This search looks for the biaxial strain in the (100) plane giving BaSrRu2O6 (Amm2) a maximum atomic spin moment of 0.301 μB, with a tolerance of 0.007 μB. Each run is a PBE calculation in VASP. Only -1.5, -0.75, 0, +0.75 and +1.5 % are on offer as run settings.

A first calculation at 0 % comes out at 0.371 μB.

The value is above the target. With only one point the direction is unknown, so we try -0.75 %, which gives 0.318 μB.

That step helped but fell short, and the next run goes on to -1.5 %. Result: 0.300 μB.

This meets the target of 0.301 μB to within the tolerance, and the search ends.